Here we search 13 crystals of space group Immm for one whose mean nearest-neighbour distance comes to 2.080 Å within 0.030 Å. Calculations with PBEsol in VASP are run for one candidate at a time. The mean atomic mass is already known for every candidate and is listed in the table below.

| candidate | mean atomic mass (u) |
|---|---|
| MgPb2S3 | 89.1 |
| Ca2CuO3 | 31.9 |
| AlW2N3 | 72.8 |
| Sr2PbO3 | 71.7 |
| Si2SnCO8 | 26.2 |
| Zr3SnO8 | 43.4 |
| Ti2TaN3 | 53.1 |
| Sc2InN3 | 41.1 |
| In4Mo | 111.0 |
| Ti3SnO8 | 32.5 |
| ScHf2N3 | 74.0 |
| Sc3Al2N5 | 25.9 |
| AgAu2 | 167.3 |

For crystals of space group Immm, earlier results show that the mean atomic mass and the mean nearest-neighbour distance mostly rise together, so that a higher mean atomic mass goes with a larger mean nearest-neighbour distance. We used this trend to pick the next candidate.

1. The first candidate is Sr2PbO3, and its mean nearest-neighbour distance comes out as 2.306 Å.
2. Since we are above the target, we look for a lower mean atomic mass. For Zr3SnO8 it is 43.4 u, and the result is 2.083 Å.

So this is the crystal that was sought, and the search ends at this point.